At which pressure does the density of Ga2TeS (P4/mmm) reach 6.02 g/cm³ within 0.02 g/cm³? Determined by calculations with PBEsol in VASP 6.6.1. The available settings are limited to 0, 1, 2 and 4 GPa.

At 1 GPa: 5.94 g/cm³. 4 GPa comes next, because the value is too low and pressure raises the density. It yields 6.18 g/cm³. A straight line through the last two runs reaches the target at about 2.0 GPa. The nearest available setting, 2 GPa, gives 6.02 g/cm³. That matches 6.02 g/cm³ within tolerance, and the search stops here, after three runs.